## Search of crystals with the hcp structure for a given minimum optical phonon frequency

Target: minimum optical phonon frequency of 29 cm⁻¹, tolerance 4 cm⁻¹, among 16 crystals with the hcp structure. Minimum optical phonon frequency is computed per candidate, using SevenNet-0 in SevenNet 0.13.0.

Volume per atom of the candidates, from earlier calculations:

```
candidate  volume per atom (Å³)
Pd                       15.470
Fe                       10.254
Ta                       18.794
Al                       16.457
Cu                       11.801
Rh                       14.266
Sn                       27.969
Ag                       18.093
Zr                       23.475
Nb                       18.973
Ir                       14.579
Ti                       17.409
Pt                       15.736
Hf                       22.488
Ni                       10.795
Sc                       24.638
```

The choice follows a trend seen before in crystals with the hcp structure. A larger volume per atom there mostly means a lower minimum optical phonon frequency.

Starting with Nb, the minimum optical phonon frequency comes out as 58 cm⁻¹. Result too high. Next candidate Zr, volume per atom 23.475 Å³, larger than before. Result 57 cm⁻¹. This is too high, so a crystal with a larger volume per atom comes next: Sn, whose volume per atom is 27.969 Å³. It gives 28 cm⁻¹. Target met. This crystal ends the search after three runs.